One of 9 films with (100) faces that contain selenium is wanted with a surface energy of 0.17 J/m², within 0.04 J/m². Candidates are calculated one at a time with PBE, using Quantum ESPRESSO. For every candidate, the mean nearest-neighbour distance is known from previous calculations, as the following table shows.

| candidate | crystal structure | film | mean nearest-neighbour distance (Å) |
|---|---|---|---|
| Cd3TeSeS(100) | Imm2 | 8.9 Å | 2.616 |
| Pb3SeS2(100) | C2/m | 12.9 Å | 2.823 |
| Pt3Te2Se4(100) | C2/m | 6.7 Å | 2.536 |
| In2Se3(100) | Imm2 | 8.3 Å | 2.562 |
| Nb2GeSe(100) | Imm2 | 3.4 Å | 2.578 |
| Hg5Te3Se2(100) | C2 | 20.5 Å | 2.692 |
| Cd4PbSe5(100) | Imm2 | 8.9 Å | 2.673 |
| CdHg4Se5(100) | I-4m2 | 8.9 Å | 2.629 |
| HfSiSe(100) | P4/nmm | 3.6 Å | 2.517 |

Earlier results for films with (100) faces that contain selenium offer a useful guide: among them, a larger mean nearest-neighbour distance mostly goes with a lower surface energy. That pattern shapes the choice of which candidate to try.

The search starts with Pt3Te2Se4(100), which gives 0.49 J/m².

Being too high, the result points towards a larger mean nearest-neighbour distance, so Cd3TeSeS(100) is tried next. Its mean nearest-neighbour distance is 2.616 Å, and it yields 0.24 J/m².

Joining the last two results with a straight line points to a mean nearest-neighbour distance of about 2.638 Å. Among those still untried, CdHg4Se5(100) (2.629 Å) is nearest, and its result is 0.14 J/m².

The result sits close enough to the target to settle the matter, and the search ends with this crystal after three runs.